### Setting the share of Ti replaced by Al to reach a chosen lattice parameter c in Ti2O3 (R-3c)

The aim is to find the share of Ti replaced by Al that gives Ti2O3 (R-3c) a lattice parameter c of 13.381 Å, to within 0.040 Å. We run calculations with PBE in GPAW 26.7.0 to find it. Only the following settings are possible for the runs: 0, 25, 50, 75 and 100 %.

At 0 %, the first run gives 14.027 Å. The search started at one end of the range, and the result was too high. That leaves only the settings on one side. I chose 50 % for the next run. The result was 13.497 Å. We moved in the right direction but did not reach the target. So we continue to 75 %. The result is 13.379 Å. This is within the tolerance of the target, so the search ends. If we interpolate between the runs, the value would be exactly 13.381 Å at about 74.6 %.